Lattice parameter a of ZrCdBr2O2 (P4mm) versus pressure: search for a target value

The aim is to find the pressure at which the lattice parameter a of ZrCdBr2O2 (P4mm) reaches 3.6629 Å, within 0.0030 Å. Calculations with PBE+D3(BJ) in VASP 6.6.1 are used. Only the settings 0, 1, 2 and 4 GPa are accessible to the calculations.

At 0 GPa, the first run yields 3.6852 Å. Because pressure usually shortens the lattice parameters, a value that is too high points to the next setting, 1 GPa. It gives 3.6758 Å.

Fitting a straight line to the last two runs puts the target near 2.4 GPa. At 2 GPa, the nearest available setting, the result is 3.6680 Å. The change went the right way but fell short, so the next run is at 4 GPa, giving 3.6538 Å. Settings 2 GPa and 4 GPa are neighbours, and their results lie on either side of the target, 3.6629 Å. Neither is within tolerance, so no setting qualifies. The closest result is 3.6680 Å, for 2 GPa, and a straight line between the two reaches the target at about 2.7 GPa.

The runs, listed in the order in which they were made:

\begin{tabular}{lr}
\hline
pressure (GPa) & a (Å) \\
\hline
0 & 3.6852 \\
1 & 3.6758 \\
2 & 3.6680 \\
4 & 3.6538 \\
\hline
\end{tabular}